We set out to find which of 9 crystals of space group P2/m has a density of states near the Fermi level of 0.35 states/eV per atom, within 0.01 states/eV per atom, calculating the density of states near the Fermi level with optB88-vdW in CP2K for one candidate at a time. All calculations start from structures that had previously been relaxed with PBE+D3(BJ).

The mean atomic mass of every candidate is already known and is listed in the table below.

| candidate | mean atomic mass (u) |
|---|---|
| ZrSnSe2S2 | 72 |
| YNbSe4 | 83 |
| TaPtS4 | 84 |
| NbSnS4 | 57 |
| TaPtTe4 | 148 |
| TaPtSe4 | 115 |
| ZrSnTe4 | 120 |
| NbInP2I2 | 87 |
| HfTaSe4 | 113 |

Since earlier work on crystals of space group P2/m found that a higher mean atomic mass usually accompanies a higher density of states near the Fermi level, the candidates were chosen with this in mind.

1. For TaPtTe4, the first candidate, the density of states near the Fermi level turned out to be 0.60 states/eV per atom.
2. This is too high, so we turned next to a crystal with a lower mean atomic mass, namely HfTaSe4, whose mean atomic mass is 113 u. It gave 0.35 states/eV per atom.

That matches the target of 0.35 states/eV per atom, and the search was complete.